The runs below search 14 crystals of space group I4/mmm for one whose elastic constant C13 is 169.13 GPa, allowing 6.00 GPa either way. Each run covers one candidate and uses PBEsol in the unnamed code. The table below lists the formation energy of each candidate, taken from earlier calculations.

| candidate | formation energy (eV/atom) |
|---|---|
| ThMn2Ge2 | -0.49 |
| Ru8W | 0.09 |
| VCo2Si2 | -0.40 |
| V4W3 | -0.06 |
| Ta8Pt | -0.20 |
| YNi2Si2 | -0.93 |
| Ti2Ta3 | 0.09 |
| NaLi4F5 | -2.86 |
| Ba3Bi2O6 | -2.07 |
| AlFe7 | -0.09 |
| Ti6Ta | 0.09 |
| SrVBi2 | -0.23 |
| Pd3Mo | -0.09 |
| Ta8Au | -0.06 |

For crystals of space group I4/mmm, the formation energy and the elastic constant C13 have mostly risen together in earlier results. Those with a higher formation energy tend to have a higher elastic constant C13, and this guides the choice.

The search starts with Pd3Mo, whose elastic constant C13 turns out to be 190.89 GPa. That is above the target. The next candidate therefore has a lower formation energy: VCo2Si2, at -0.40 eV/atom, which gives 147.94 GPa. Drawing a straight line through the last two points gives a formation energy of roughly -0.25 eV/atom for the target, and the nearest remaining candidate, SrVBi2 (-0.23 eV/atom), yields 28.64 GPa. Against the rule of thumb, the result moved away from the target with SrVBi2. The formation energy does not account for everything, so the search goes on. To bring the result up, the search picks a crystal with a higher formation energy: Ta8Pt (-0.20 eV/atom). It gives 173.89 GPa. This crystal fits the search, and no further candidates are needed.